At which biaxial strain in the (001) plane does the density of states near the Fermi level of SrZrZn4Sb4 (P2/m) reach 0.52 states/eV per atom, within 0.01 states/eV per atom? This section answers the question with PBEsol calculations in VASP 6.6.1. Calculations are available only at -1.5, 0, +1.5 and +3 %.

Beginning at 0 %, the calculation returns 0.45 states/eV per atom. The result lies below the target. To find out which way to move, a second run is made at −1.5 %, giving 0.42 states/eV per atom.

A linear estimate from the last two runs places the target near +3.5 %. The closest setting that can be used is +3 %, and it yields 0.52 states/eV per atom. With this result inside the tolerance, the search is complete.